## Which of the crystals of space group Pm that contain sulfur has the wanted minimum direct gap

Which of 12 crystals of space group Pm that contain sulfur has a minimum direct gap of 3.01 eV, within 0.10 eV? I calculated the minimum direct gap for one candidate at a time, using PBE0 in VASP. Before these calculations, the structures were relaxed with r2SCAN, a different method. Each candidate's mean atomic mass is known beforehand and listed here.

| candidate | mean atomic mass (u) |
|---|---|
| NaLiH2S2 | 16 |
| NaAuH2S2 | 48 |
| Ag6AsPS8 | 63 |
| Cd3Hg3Te4S2 | 126 |
| Mg3ZnSeS3 | 39 |
| Mg3Cd3Te4S2 | 82 |
| ZnHg3SeS3 | 105 |
| Mg2BeCd2HgS6 | 56 |
| ZnCd3SeS3 | 72 |
| Zn3Cd3Te4S2 | 92 |
| NaAgH2S2 | 33 |
| NaCuH2S2 | 25 |

For crystals of space group Pm that contain sulfur, earlier results show a smaller minimum direct gap mostly in those with a higher mean atomic mass. The search follows this.

For Cd3Hg3Te4S2, the first candidate, the result is 0.92 eV. That is too low, so the next candidate has a lower mean atomic mass: ZnCd3SeS3, at 72 u. It gives 2.95 eV. This is the crystal I was looking for, so the search ends here.